Among 11 gallium-doped crystals, the question is which has a change in volume per atom of -1.3 %, within 0.1 %. To answer it, candidates are calculated in turn with r2SCAN+SOC in the unnamed plane-wave code.

Previous calculations provide the distance to the site's neighbours of each candidate. They are listed in the table below.

| candidate | crystal structure | defect | mean distance to neighbours (Å) |
|---|---|---|---|
| Ti2InN | P6_3/mmc | Ga-doped, cell of 32 atoms | 2.987 |
| V3Si | Pm-3n | Ga-doped, cell of 32 atoms | 2.667 |
| YB4 | P4/mbm | Ga-doped, cell of 40 atoms | 1.967 |
| Cu2ZnSnS4 | I-4 | Ga-doped, cell of 40 atoms | 2.311 |
| MgGeP2 | I-42d | Ga-doped, cell of 40 atoms | 2.356 |
| CdSnP2 | I-42d | Ga-doped, cell of 32 atoms | 2.401 |
| InRh | CsCl type | Ga-doped, cell of 32 atoms | 2.691 |
| Zn3P2 | P4_2/nmc | Ga-doped, cell of 40 atoms | 2.429 |
| In2Pt | antifluorite | Ga-doped, cell of 24 atoms | 2.680 |
| CoPtO2 | R-3m | Ga-doped, cell of 28 atoms | 2.023 |
| Zn2GeSnN4 | Pc | Ga-doped, cell of 32 atoms | 1.935 |

For gallium-doped crystals, previous results suggest a simple guide: where the distance to the site's neighbours is larger, the change in volume per atom is mostly smaller. The candidates are picked with this in mind. The search starts with Ga-doped CoPtO2, which gives -0.2 %. That is too high, so the next candidate has a larger distance to the site's neighbours: Ga-doped Cu2ZnSnS4, with 2.311 Å. It gives 2.3 %. This is a step in the wrong direction. For Ga-doped Cu2ZnSnS4 the distance to the site's neighbours did not predict the result well, which shows that other factors matter too. The search goes on. Since the result lies above the target, we turn to a crystal with a larger distance to the site's neighbours. This is Ga-doped Ti2InN, at 2.987 Å, and it gives -1.2 %. That is within the tolerance of the target, and this crystal is the one we wanted.